I sought the biaxial strain in the (10-10) plane at which the volume per atom of Ti3Al2Mo3C4 (P3m1) comes to 12.1 Å³ with a tolerance of 0.1 Å³, running PBE calculations in VASP at several settings. The available data are limited to the settings -2, -1, 0, +1 and +2 %.

The run at 0 %, with which I began, gives 12.5 Å³.

The search has so far produced a value that is too high. As stretching a crystal usually gives it more volume, the setting to try next is −2 %. Its result is 12.1 Å³.

The result falls within the tolerance, and two runs were enough to reach it.